**Which strain along [100] under uniaxial stress gives Nb2WMoSe8 (Pmm2) the wanted volume per atom**

The question is at which strain along [100] under uniaxial stress the volume per atom of Nb2WMoSe8 (Pmm2) reaches 21.43 Å³, within 0.01 Å³. I answered it with rev-vdW-DF2 calculations in VASP 6.6.1. The available settings for runs are 0, +0.75, +1.5 and +2.25 %, and no others.

Starting at +0.75 % gives 21.33 Å³. The value so far is too low. Since stretching a crystal usually gives it more volume, the next run was +1.5 %, which gave 21.43 Å³. That is close enough to 21.43 Å³, so no further runs are needed.